**Matching a wanted transverse speed of sound within crystals of the Cu3Au type**

Which of 8 crystals of the Cu3Au type has a transverse speed of sound of 2.05 km/s, within 0.06 km/s? Candidates are calculated one at a time, using PBEsol in VASP.

The table lists the mean nearest-neighbour distance for each candidate. The values come from earlier calculations.

```json
[
  {"candidate": "MnNi3", "mean nearest-neighbour distance (Å)": 2.4780},
  {"candidate": "NbCd3", "mean nearest-neighbour distance (Å)": 2.9938},
  {"candidate": "Rh3Ru", "mean nearest-neighbour distance (Å)": 2.6692},
  {"candidate": "Cd3Au", "mean nearest-neighbour distance (Å)": 3.0045},
  {"candidate": "Ni3Cu", "mean nearest-neighbour distance (Å)": 2.4648},
  {"candidate": "FePd3", "mean nearest-neighbour distance (Å)": 2.7049},
  {"candidate": "AgRh3", "mean nearest-neighbour distance (Å)": 2.7205},
  {"candidate": "CuIr3", "mean nearest-neighbour distance (Å)": 2.6794}
]
```

Earlier results for crystals of the Cu3Au type show a trend. Those with a larger mean nearest-neighbour distance mostly have a lower transverse speed of sound. This guides the choice.

1. Candidate one is Ni3Cu. Result: 3.11 km/s.
2. The result is too high. Next is AgRh3, with a larger mean nearest-neighbour distance (2.7205 Å). It gives 2.82 km/s.
3. The value lies above the target. A candidate with a larger mean nearest-neighbour distance is needed. NbCd3, at 2.9938 Å, gives 2.44 km/s.
4. Too high. Cd3Au, with a larger mean nearest-neighbour distance of 3.0045 Å, comes next. It yields 1.06 km/s.

The search ends without a match. Based on the results so far and the rule that guided the search, the wanted crystal should have a mean nearest-neighbour distance between 2.9938 Å and 3.0045 Å. No untried candidate falls in that range. The closest result was that of NbCd3, at 2.44 km/s.